Selecting one of the crystals of space group P-4m2 by minimum optical phonon frequency

This section records a search among 12 crystals of space group P-4m2 for one with a minimum optical phonon frequency of 102.65 cm⁻¹, within 3.00 cm⁻¹. Each candidate was calculated in turn with PET-OMat-S in UPET. Values of the bulk modulus from earlier calculations are available for all candidates. They are listed here.

\begin{tabular}{lr}
\hline
candidate & bulk modulus (GPa) \\
\hline
TiV3Cr8 & 204 \\
Ti3VO8 & 174 \\
ScGa5N6 & 158 \\
Mn3Co3Ni2N2 & 109 \\
Cd2TeSe & 40 \\
Al3Sb2As & 54 \\
ScIn5N6 & 122 \\
NiPd2PtSi2 & 169 \\
Hf4Ti2SiGeO16 & 203 \\
Mn3Fe2Pt3 & 97 \\
ScAl5N6 & 178 \\
Nb2Co3Ru3 & 228 \\
\hline
\end{tabular}

I relied on a trend seen in earlier results for crystals of space group P-4m2: where the bulk modulus is higher, the minimum optical phonon frequency is mostly higher as well.

My first calculation was for ScIn5N6. The result is 63.97 cm⁻¹. That is too low, so I turned next to a crystal with a higher bulk modulus: ScAl5N6, whose bulk modulus is 178 GPa. It gives 127.11 cm⁻¹. The linear estimate from the last two results is a bulk modulus of about 156 GPa. Among the remaining crystals, ScGa5N6 with 158 GPa is nearest, and its result is 86.50 cm⁻¹. A straight line through the last two results puts the target at a bulk modulus of about 166 GPa. Of the remaining candidates, NiPd2PtSi2 comes closest (169 GPa), and it gives 104.85 cm⁻¹. This crystal meets the target of 102.65 cm⁻¹, and I ended the search here.